Search over 11 crystals of space group R-3m that contain silicon for a bulk modulus of 119 GPa within 3 GPa. Method: PET-OMat-S in UPET 0.3.1, one candidate per run.

From earlier calculations, the candidates have the following mean nearest-neighbour distances.

```
candidate   mean nearest-neighbour distance (Å)
Mn5Si2                                   2.4141
Zr2Si3GeN8                               1.9670
MgAl3Si8                                 2.5133
NiIrSi4                                  2.3798
HfTaSi2                                  2.6040
LaPt2Si                                  2.6812
ZrNiSi4                                  2.3996
NbMoSi2                                  2.5197
Ni2PtSi4                                 2.3668
Ta2NiRuSi2                               2.5082
NiPtSi4                                  2.3851
```

Among crystals of space group R-3m that contain silicon, a larger mean nearest-neighbour distance has mostly gone with a lower bulk modulus in earlier results, and the choice follows this. The first run, for HfTaSi2, gives 143 GPa. Too high. Next is LaPt2Si, whose mean nearest-neighbour distance is larger (2.6812 Å). Result: 118 GPa. This crystal is therefore the answer, found after two runs.